The task is to find the share of Sb replaced by As that brings the band gap of ScSbTe2Se (single layer) to 0.518 eV. A deviation of up to 0.020 eV is accepted. We use PW91 in Quantum ESPRESSO. These calculations start from structures relaxed beforehand with PBE. Only the settings 0, 33.3, 66.7 and 100 % are available for runs.

A first run at 33.3 % gives 0.770 eV. This is too high. One run does not show which way to go. So a second run is made at 66.7 %. It gives 0.652 eV.

The value moved the right way but has not reached the target. We continue to 100 %. It yields 0.513 eV. This matches the target within the tolerance, so the search ends after three runs.